## Finding the pressure that gives K2Se (antifluorite) a chosen minimum direct gap

Which pressure gives K2Se (antifluorite) a minimum direct gap of 2.44 eV, to within 0.02 eV? PBEsol runs in ABINIT settle this. Runs are possible only at the following settings: 0, 1, 2 and 3 GPa.

First run: 3 GPa, giving 2.68 eV. An extreme setting was tried first, and its value is too high. The search therefore moves to the remaining side, starting with 2 GPa, which yields 2.56 eV. The last two runs give a linear estimate of about 1.0 GPa. At 1 GPa, the nearest available setting, the result is 2.43 eV. The result is close enough to 2.44 eV, and the search is complete after three runs.